Calculations with PET-MAD-S 1.6 in UPET are used to identify which of 11 crystals that contain boron reaches a density of 4.7 g/cm³, within 0.2 g/cm³. The candidates are treated one at a time.

Each candidate's mean atomic mass is known from the outset and appears in the table below.

```
candidate   structure  mean atomic mass (u)
Cd3Pb3B2C2      P-6m2                   100
InBSbP            R3m                    70
B3As2N           Imm2                    33
B3As2P           Imm2                    36
Na4B2O5          C2/c                    18
AlIn2B5N8        P3m1                    26
NaBH4            Cmcm                     6
K2ScBO4         F-43m                    25
AlB2As3         I-4m2                    46
WMoB8            C2/m                    37
KAgB2H8          P3m1                    15
```

Previous results for crystals that contain boron reveal that the mean atomic mass and the density tend to rise together, those with a higher mean atomic mass mostly having a higher density. This helps to narrow the search.

Beginning with NaBH4, the density is found to be 1.1 g/cm³. Too low, then. Moving to a higher mean atomic mass leads to AlB2As3 (46 u), for which the calculation returns 4.6 g/cm³. This crystal fulfils the requirement, and no further candidates need to be examined.